To find the biaxial strain in the (0001) plane that brings the volume per atom of Hf2CN4 (P-3m1) to 12.812 Å³ within 0.020 Å³, a series of HSE06 calculations was run in the unnamed plane-wave code. Calculations are, however, available only at 0, +1, +2 and +3 %, so the answer must be drawn from these settings alone.

A first calculation at 0 % produces 12.304 Å³. +1 % is the setting taken next. The reasoning is straightforward: the value is at present too low, and stretching a crystal usually gives it more volume. At +1 % the calculation gives 12.470 Å³. A straight line through the last two runs reaches the target at about +3.1 %. The nearest available setting is +3 %, which gives 12.801 Å³. The search ends at +3 %, which gives 12.801 Å³ and thus meets the target of 12.812 Å³. It required three runs.